## Finding the pressure at which Si3N4 (P6_3/m) reaches a set minimum direct gap

Goal: the pressure at which the minimum direct gap of Si3N4 (P6_3/m) reaches 5.34 eV, within 0.01 eV. Calculations use r2SCAN in VASP. The available settings are 0, 5, 10 and 15 GPa. No others can be run.

First setting 0 GPa. The value comes out as 5.20 eV.

An extreme setting was used for the first run. The value it gave was too low. The search can only move one way from there. 10 GPa came next. It gave 5.34 eV.

This is close enough. The search is complete after two runs.